# Selection of a crystal with a required Debye temperature from crystals of two elements

The aim is to identify, among 12 crystals of two elements, one whose Debye temperature equals 327.65 K within 20.00 K. Each candidate is calculated separately in SIESTA 5.4.2 using vdW-DF-cx.

For each candidate, the mean nearest-neighbour distance is available from earlier work and appears in the table below.

```
candidate   structure  mean nearest-neighbour distance (Å)
ZrN         rock salt                               2.2862
ScIn3      Cu3Au type                               3.1681
PbS         rock salt                               2.9813
LuS         rock salt                               2.6679
AlCo        CsCl type                               2.4615
WS2              Pa-3                               2.4167
InAs        rock salt                               2.8540
VMn         CsCl type                               2.4637
CuIr          WC type                               2.6441
ZnO          wurtzite                               1.9844
TaIr3      Cu3Au type                               2.7529
ScGa3      Cu3Au type                               2.8890
```

The search is guided by earlier results for crystals of two elements: in these, a larger mean nearest-neighbour distance is mostly accompanied by a lower Debye temperature.

The initial calculation, for ZrN, returns 671.56 K. Too high, so PbS is tried next, with a larger mean nearest-neighbour distance of 2.9813 Å. Its result is 229.04 K. From the last two results, a linear estimate suggests a mean nearest-neighbour distance of about 2.8264 Å. The nearest candidate still available is InAs, with a mean nearest-neighbour distance of 2.8540 Å. It returns 236.89 K. With the value too low, LuS is chosen next for its smaller mean nearest-neighbour distance of 2.6679 Å. The calculation returns 288.60 K. A straight line through the last two results puts the target at a mean nearest-neighbour distance of about 2.5274 Å. Among the remaining candidates, VMn comes nearest, with 2.4637 Å, and it gives 624.80 K. Linear estimation from the two latest results points to a mean nearest-neighbour distance near 2.6442 Å. The remaining candidate closest to this is CuIr (2.6441 Å), for which the result is 336.63 K. This lies within the tolerance around the target of 327.65 K, so this crystal is the one sought. The search required six runs.